# Finding the share of S replaced by Te that gives ZrS3 (P2_1/m) a target lattice parameter a

For ZrS3 (P2_1/m), we look for the share of S replaced by Te that gives a lattice parameter a of 5.1596 Å within 0.0400 Å, using r2SCAN+D3(BJ) calculations in VASP. Runs are possible only at 0, 33.3, 66.7, 83.3 and 100 %, and the search therefore stays within this set.

The first run, at 66.7 %, gives 5.4450 Å. Too high. A single run gives no direction, so we add a run at 100 %, which yields 5.8909 Å. A straight line through the last two runs reaches the target at about 45 %. The nearest available setting is 33.3 %, and it gives 5.4219 Å. The direction is right and the step too small. We run next at 0 %, which yields 5.1354 Å. This is close enough to the target of 5.1596 Å, and the protocol ends after four runs. Exactly 5.1596 Å would follow at about 2.8 %, by interpolation between the runs.